The biaxial strain in the (0001) plane at which TiSn3Te4S4 (R3m) reaches a target volume per atom

The question here is which biaxial strain in the (0001) plane sets the volume per atom of TiSn3Te4S4 (R3m) to 28.20 Å³, within 0.04 Å³, and we answer it with PET-OMat-S calculations in UPET. Calculations are possible at -2.4, -1.6, -0.8 and 0 % and at no intermediate or further settings.

We start at 0 % and obtain 28.90 Å³. The value so far is too high. Since stretching a crystal usually gives it more volume, the next run moves to -1.6 %, which gives 28.41 Å³. A straight line through the last two runs reaches the target at about -2.29 %. The nearest available setting is -2.4 %, and it gives 28.19 Å³. The value falls within the tolerance, and the search concludes here.